Task: find the share of Ti replaced by Ge at which the lattice parameter c of TiO2 (P6_222) reaches 6.291 Å, within 0.010 Å. Calculations with vdW-DF-cx in SIESTA 5.4.2. Runs are available only at 0, 33.3, 66.7 and 100 %.

Start at 100 %. Result: 6.013 Å.

Result of the first run is below the target. That run already sat at the limit of the range, so the search can only move one way. 66.7 % gives 6.114 Å.

Estimate by straight line: 8 %. Next run at 0 %: 6.285 Å.

This is within the tolerance around the target of 6.291 Å, so the search ends here after three runs.